Finding the right share of S replaced by Se for a target lattice parameter b of CuS2 (Pnnm)

At what share of S replaced by Se is the lattice parameter b of CuS2 (Pnnm) equal to 5.88 Å, within 0.02 Å? We settle this with PBE calculations in CP2K. Only the settings 0, 25, 50, 75 and 100 % can actually be computed here.

The first run, at 75 %, gives 6.21 Å. Too high so far. A second run at 50 %, to learn the direction, gives 6.08 Å. Going by a straight line through the two latest runs, the target sits at about 12 %. We run at 0 % and obtain 5.89 Å. That meets the target, so we stop after three runs.

The following table gathers the runs discussed above and keeps the order in which they were run.

```
share replaced (%)  b (Å)
75                   6.21
50                   6.08
0                    5.89
```